Pressure and the change in volume per atom of NbBiO4 (Cmmm)

Calculations with PBEsol+SOC in the unnamed code are used to determine the pressure at which NbBiO4 (Cmmm) has a change in volume per atom of −7.4 %, within 0.3 %. Runs can be carried out at 4, 8, 12 and 16 GPa, and at no other settings.

A first calculation is made at 8 GPa and gives −4.5 %. The value is too high. Since one run alone does not indicate the direction, a second calculation follows at 12 GPa, yielding −6.4 %. Further along in the same direction, at 16 GPa, the calculation gives −8.0 %, as the previous step was too short. The target −7.4 % falls between the results for 12 GPa and 16 GPa, which are adjacent settings. Both miss the tolerance. Closest: 16 GPa, at −8.0 %. A straight line between the two results crosses the target near 14.5 GPa.